One of 11 crystals that contain copper is wanted whose formation energy is −0.085 eV/atom within 0.020 eV/atom. The formation energy comes from r2SCAN runs in VASP, one crystal per run.

Already available for every candidate is its mean atomic mass:

```
candidate,structure,mean atomic mass (u)
NaCuH2S2,Pm,25
Co2CuPdO4,P2/m,44
InCuAu2Bi,P3m1,156
CuAg3Sn2,Immm,104
ZnCu,CsCl type,64
NiCu3Se2S2,Cmm2,59
Al2Ni2Cu3Ag,Pmm2,59
Sc4Cu3Au,Im-3m,71
Al2Cu,I4_1/amd,39
Cu7Ir,P4/mmm,80
Cu2AgSn,Amm2,88
```

In earlier results for crystals that contain copper, mean atomic masses and formation energies mostly rise together: a higher mean atomic mass, a higher formation energy. The selection follows this trend.

1. The first candidate is Cu2AgSn, with a formation energy of 0.094 eV/atom.
2. The result is above the target. We move to a lower mean atomic mass and take ZnCu (64 u), which gives −0.101 eV/atom.

It meets the target −0.085 eV/atom, and the search ends with this crystal.